The lattice parameter a of Si3Ge (R3m) is to reach 3.897 Å within 0.001 Å. The pressure needed is found by calculations with PBE in GPAW 26.7.0. Only the settings 0, 0.5, 1 and 1.5 GPa are available for runs.

First run at 1 GPa gives 3.904 Å.
It is known that pressure usually shortens the lattice parameters. With the value too high, this favours 1.5 GPa, which gives 3.897 Å.
The search is complete after two runs, as this result lies within tolerance.